At which pressure does the volume per atom of LiHfTiBiO6 (F-43m) come to 12.12 Å³, within 0.03 Å³? This is determined from PBEsol calculations carried out in VASP. Only the settings 0, 3, 6, 9 and 12 GPa are accessible to the calculations.

The first run, at 6 GPa, gives 11.95 Å³. The current value is too low. It is known that pressure lowers the volume per atom. The search therefore moves to 0 GPa, which yields 12.32 Å³. From a linear estimate based on the last two runs, the target lies at about 3.2 GPa. The next run is therefore made at 3 GPa, the nearest available setting, and gives 12.13 Å³. With this result inside the tolerance, the search ends.